**Choosing the pressure that gives TaAl3 (I4/mmm) a wanted density**

The question is at which pressure the density of TaAl3 (I4/mmm) reaches 7.181 g/cm³, within 0.030 g/cm³. Calculations with PBEsol in VASP answer it. We can run calculations at the following settings only: 0, 4, 8 and 16 GPa.

We begin with a run at 8 GPa. This gives 7.342 g/cm³.

At this point the value is too high. The relevant fact is that pressure raises the density. This points to 4 GPa as the next setting. The run gives 7.163 g/cm³. With 7.163 g/cm³ at 4 GPa, the target is met. The search took two runs.